The question here is what strain along [0001] under uniaxial stress brings the volume per atom of Ge3Sn (P3m1) to 25.04 Å³, to within 0.01 Å³. Calculations with LDA in GPAW 26.7.0 answer it. For this check, the available settings are -0.5, 0, +0.5 and +1 %, so the answer has to come from one of those.

Starting at 0 % gives 24.90 Å³.

The value so far is too low. Since stretching a crystal usually gives it more volume, the next run goes to +1 %, which gives 25.04 Å³. That meets the target of 25.04 Å³ within the tolerance. The search is finished.